We search for the thickness of a film with (11-20) faces at which the mean nearest-neighbour distance of NiPtRu2 (P3m1) equals 2.4199 Å within 0.0040 Å, using PBEsol in VASP 6.6.1. Runs can only be done at 4, 5.4, 6.7 and 8.1 Å. Nothing in between is available.

The first run, at 8.1 Å, gives 2.4906 Å. With the first run at an extreme setting giving too high a value, there was only one way to go, and 6.7 Å was run next, giving 2.4859 Å. Not far enough yet, so the search moves on to 5.4 Å, which gives 2.4774 Å. The value moved toward the target without reaching it. Going further, to 4 Å, gives 2.4191 Å. That is close enough to the target of 2.4199 Å, so the search stops here after four runs.

For reference, the runs are collected here in the order in which they were carried out.

```
thickness (Å),mean nearest-neighbour distance (Å)
8.1,2.4906
6.7,2.4859
5.4,2.4774
4,2.4191
```